Here is the search for a volume per atom of 10.823 Å³, within 0.900 Å³, among 10 crystals of two elements. Each candidate was calculated in turn with PBE in the unnamed code. Each candidate's mean atomic mass was known in advance:

```
candidate  structure  mean atomic mass (u)
CoSi              P1                 43.51
WMo3          I4/mmm                117.92
OsTe            I4mm                158.91
RuSi6         P4/mmm                 38.51
MoH6            F222                 14.57
Ca2Se          P-6m2                 53.04
Cs4I           Pm-3m                131.71
ScAs4           Cmmm                 68.93
Be2Tl       P4_2/mnm                 74.13
Mg2O3           R-3c                 19.32
```

Earlier results for crystals of two elements show that those with a higher mean atomic mass mostly have a larger volume per atom as well, so I used that to guide the choice.

1. WMo3 came first and gave 16.206 Å³.
2. The value was above the target. Going to a lower mean atomic mass meant Be2Tl, at 74.13 u, which gave 18.267 Å³.
3. Contrary to the rule of thumb, Be2Tl ended up further from the target, so other things besides the mean atomic mass matter too. With the result too high, Ca2Se came next because of its lower mean atomic mass (53.04 u). It gave 33.512 Å³.
4. For Ca2Se the result went the opposite way from what the mean atomic mass suggested, so the mean atomic mass is not the only factor. Since the result was too high, I moved to a crystal with a lower mean atomic mass, MoH6 (14.57 u), and got 8.089 Å³.
5. The last two results, joined by a straight line, point to a mean atomic mass of about 18.71 u. Among those left, Mg2O3 is closest with 19.32 u. Its result was 11.213 Å³.

This one fits, and the search ended after five runs.